# Locating the share of Ti replaced by Ta at which Ti10Ga6C (P-31m) attains a given lattice parameter c

We sought the share of Ti replaced by Ta at which the lattice parameter c of Ti10Ga6C (P-31m) reaches 5.3086 Å to within 0.0009 Å, using r2SCAN calculations in the unnamed plane-wave code. Runs are available at 0, 3.33, 5 and 10 % and at no other settings.

The first run was performed at 3.33 % and gave 5.2953 Å. The result lies below the target. To establish the trend, a second point was calculated at 10 %, giving 5.3089 Å. With this value inside the tolerance, the search was concluded. Interpolating between the runs, exactly 5.3086 Å would be reached at about 9.85 %.